The question was at which biaxial strain in the (0001) plane the volume per atom of Pt2SnS6 (P-31m) reaches 20.78 Å³, within 0.03 Å³. We answered it with rev-vdW-DF2 calculations in CP2K. Runs were only possible at -2, -1, 0, +1 and +2 %.

At -2 %, the first calculation gave 20.64 Å³. Because stretching a crystal usually gives it more volume and the last result was too low, the next setting followed directly: -1 %. Its run gave 20.78 Å³. With that, the target was met and the search was closed.